# Finding a crystal with a chosen elastic constant C12 among crystals that contain zinc

This search covers 13 crystals that contain zinc. The target is an elastic constant C12 of 98 GPa, within 5 GPa, calculated with r2SCAN+rVV10 in the unnamed code for one candidate at a time.

From earlier calculations, the candidates have the following values of mean nearest-neighbour distance.

\begin{tabular}{lrr}
\hline
candidate & structure & mean nearest-neighbour distance (Å) \\
\hline
MgZnGe2O6 & R3 & 1.8908 \\
ZnHgSeS & P3m1 & 2.4096 \\
MgHf2ZnO6 & R3 & 2.0283 \\
ZrZnF6 & Fm-3m & 2.0079 \\
MgZnSn2O6 & R3 & 2.0281 \\
Mg3ZnO4 & R-3m & 2.0985 \\
ZnBe3O4 & I-42m & 1.6898 \\
HfZnGe2O5 & P3m1 & 2.0072 \\
ZnCl2 & R-3m & 2.4539 \\
ZnCoSe2 & P-4m2 & 2.4783 \\
ZnO & zinc blende & 1.9654 \\
Zn2TeSe & P3m1 & 2.4937 \\
ZnGe2SnO5 & P3m1 & 2.0040 \\
\hline
\end{tabular}

For crystals that contain zinc, previous results indicate that the elastic constant C12 is mostly lower where the mean nearest-neighbour distance is larger. Candidates are chosen accordingly.

1. Starting with HfZnGe2O5, the result is 116 GPa.
2. This is too high, so a crystal with a larger mean nearest-neighbour distance is taken next: Mg3ZnO4, whose mean nearest-neighbour distance is 2.0985 Å. It gives 96 GPa.

This crystal fulfils the requirement. No further candidates are examined.